### Selecting from crystals that contain aluminium on the basis of maximum zone-centre phonon frequency without LO shift

Using SIESTA 5.4.2 at the PW91 level, we calculate the maximum zone-centre phonon frequency without LO shift of 11 crystals that contain aluminium one at a time until a value of 431 cm⁻¹, within 10 cm⁻¹, is found. Previously computed values of the volume per atom are collected for all candidates in the following table.

\begin{tabular}{lr}
\hline
candidate & volume per atom (Å³) \\
\hline
SrAl2 (cubic Laves) & 23.7 \\
TaAlWC (R3m) & 14.3 \\
Al2O3 (C2/m) & 9.7 \\
LuAl2 (cubic Laves) & 19.3 \\
LaAl2 (cubic Laves) & 22.7 \\
Al2NiCu (P4/mmm) & 12.7 \\
Al4As3P (Cm) & 23.1 \\
Al2NiRh (P4/mmm) & 12.9 \\
CaLiAlF6 (P312) & 12.0 \\
AlInO3 (R3m) & 11.4 \\
YAlN2 (R-3m) & 11.7 \\
\hline
\end{tabular}

Among crystals that contain aluminium, previous calculations show that a larger volume per atom generally accompanies a lower maximum zone-centre phonon frequency without LO shift. The selection is informed by this correlation. The initial calculation, for Al2O3, returns a maximum zone-centre phonon frequency without LO shift of 805 cm⁻¹. As this exceeds the target, a crystal with a larger volume per atom is chosen next: LaAl2, with 22.7 Å³, which gives 310 cm⁻¹. A linear estimate from the last two results suggests that the target corresponds to a volume per atom near 19.5 Å³. The nearest remaining candidate is LuAl2, with 19.3 Å³, which yields 428 cm⁻¹. The target is reproduced within the tolerance, and this crystal is accordingly selected.